Calculations with VASP 6.6.1 at the DD-r2SCANH level are used to find the strain along [1-100] under uniaxial stress at which InSe (P6_3/mmc) has a band gap of 1.47 eV ± 0.01 eV. The calculations use structures previously relaxed with HSE06+D3. Calculations are available only at -1, 0, +1 and +2 %.

At 0 %, the first calculation yields 1.65 eV.

The value is above the target, and the direction of change is not yet known. A second run at -1 % gives 1.71 eV.

Since the last step went the wrong way, +2 % is tried on the other side. Result: 1.47 eV.

That lies within the tolerance, so no further runs are made.